### Density of Mn6NiIrN2 (P4/mmm) as a function of pressure

Target: a density of 10.279 g/cm³ (tolerance 0.020 g/cm³) for Mn6NiIrN2 (P4/mmm), adjusted through the pressure. Method: r2SCAN, the unnamed code. The computed settings are restricted to 0, 2.5, 5 and 10 GPa.

The search starts at 0 GPa, with a result of 9.984 g/cm³.

It is known that pressure raises the density. As the value so far is too low, the next run used 5 GPa and yielded 10.141 g/cm³.

The last two results, connected by a straight line, meet the target at about 9.4 GPa. At 10 GPa, the closest available setting, the result is 10.290 g/cm³.

The deviation from the target of 10.279 g/cm³ is within the tolerance, and the search ends after three runs.

The runs are collected below in the order in which they were made.

```
pressure (GPa)  density (g/cm³)
0                         9.984
5                        10.141
10                       10.290
```